Here is how I found the pressure at which Si2GeSnO8 (Pm) has a band gap of 2.231 eV, to within 0.020 eV. All runs were done with PBE in Quantum ESPRESSO. Runs are possible only at 0, 2.5, 5 and 7.5 GPa, so that is the set of settings to choose from.

At 0 GPa, the first calculation came out at 2.028 eV.

Because the run at the end of the range already gave too low a value, the remaining candidates all lay on one side of it. Of those, 2.5 GPa was next, and it gave 2.153 eV.

Drawing a straight line through the last two results puts the target at roughly 4.1 GPa. The closest setting I could use was 5 GPa, and there the result was 2.274 eV.

No setting reached the target in the end. 2.5 GPa and 5 GPa are neighbours among the available settings, and 2.231 eV lies between their results, yet neither result falls within the tolerance. The closer of the two is 5 GPa, with 2.274 eV, and a straight line between them reaches the target at about 4.1 GPa.